Targeting a given volume per atom within crystals of space group P3m1

The candidates are 10 crystals of space group P3m1, and the target is a volume per atom of 26.91 Å³, within 0.70 Å³. Calculations with PBE+D3(BJ) in CP2K 2026.2 treat them one at a time.

For all candidates, the mean atomic mass is available beforehand:

| candidate | mean atomic mass (u) |
|---|---|
| In6SbAs5 | 98.8 |
| GaInAsN | 68.4 |
| Al6PN5 | 21.9 |
| GaIn2P3 | 65.4 |
| ZnHgSe2 | 106.0 |
| AlInBi2 | 139.9 |
| Cd2SeS | 84.0 |
| AlGa2P2N | 40.4 |
| Cu2AsCl | 59.4 |
| InAlN2 | 42.5 |

For crystals of space group P3m1, earlier results link a higher mean atomic mass with a larger volume per atom in most cases, which indicates where to look next.

1. Al6PN5 comes first and gives 11.65 Å³.
2. A value that is too low calls for a higher mean atomic mass, so Cd2SeS, whose mean atomic mass is 84.0 u, is calculated next, giving 27.27 Å³.

The search therefore ends here, with this crystal as the one sought.